**Locating the biaxial strain in the (001) plane that yields a desired mean nearest-neighbour distance for SiC (zinc blende)**

This section locates the biaxial strain in the (001) plane at which the calculated mean nearest-neighbour distance of SiC (zinc blende) equals 1.910 Å, within 0.001 Å. All runs use MACE-MPA-0 in MACE 0.3.16. The accessible settings are restricted to 0, +0.5, +1 and +1.5 %.

At 0 %, the initial calculation yields 1.899 Å. +0.5 % is chosen next because the value is too low and stretching a crystal usually moves its atoms apart. This run gives 1.903 Å. A straight line through the last two runs reaches the target at about +1.37 %. The nearest available setting, +1.5 %, gives 1.910 Å. This lies within the tolerance, and the search ends after three runs.